**Identifying a crystal of specified volume per atom among crystals of four elements**

Calculations with PET-OMat-S, performed in UPET 0.3.1 for one candidate at a time, are used to find which of 14 crystals of four elements has a volume per atom of 28.6 Å³ to within 0.6 Å³.

The candidates are listed below together with their mean atomic mass, which is known beforehand.

| candidate | mean atomic mass (u) |
|---|---|
| Fe3Ni4Pd3Pt2 (P2/m) | 92.6 |
| IrRuSiGe (P4mm) | 98.5 |
| Zn4TeSe2S (P3m1) | 72.4 |
| HfNb2Pb3O9 (Cmmm) | 75.3 |
| Al2Ga3InN6 (P-4m2) | 38.5 |
| TaSiGe4Pb2 (P-42m) | 114.2 |
| LuSc2AlO6 (P-6m2) | 38.8 |
| Ba2SrTi3O9 (P4mm) | 43.3 |
| Al2In2BiP3 (Amm2) | 73.2 |
| ZrHf2TiO8 (Cm) | 52.0 |
| TaNbW2Si8 (Cmm2) | 72.2 |
| Ta3Nb3CN5 (P4mm) | 75.3 |
| LiGe2BiO6 (P4/mmm) | 45.7 |
| CdCu2HgS4 (P3m1) | 71.0 |

Since earlier results for crystals of four elements show a larger volume per atom mostly where the mean atomic mass is higher, the candidates are chosen with this in view. The first calculation, for CdCu2HgS4, gives 21.7 Å³. The value is below the target. A higher mean atomic mass is therefore sought, and IrRuSiGe (98.5 u) is calculated next, giving 13.8 Å³. Contrary to expectation, the result for IrRuSiGe moves away from the target. Since the mean atomic mass does not account for everything, the search is continued. Since the result is too low, the search moves to a higher mean atomic mass. The candidate TaSiGe4Pb2, whose mean atomic mass is 114.2 u, gives 28.2 Å³. This result matches the target within the tolerance, so the crystal is the one being looked for. The search required three runs.